We determine the strain along [0001] under uniaxial stress at which the uniaxial stress of GaCuSeS (P3m1) reaches −1.2 GPa within 0.2 GPa, using PBEsol calculations in VASP. Calculations are available only at the following settings: -1.5, -0.75, +0.75 and +1.5 %.

At −0.75 %, the initial calculation yields −0.9 GPa.
It is known that more stretching needs more tensile stress. As the value so far is too high, the search moves to −1.5 %, which gives −1.8 GPa.
The search terminates with no qualifying setting. Between the neighbouring settings −1.5 % and −0.75 % the result crosses the target of −1.2 GPa, but both values miss it by more than the tolerance. −0.75 % comes closest with −0.9 GPa, and linear interpolation locates the target at roughly −1.00 %.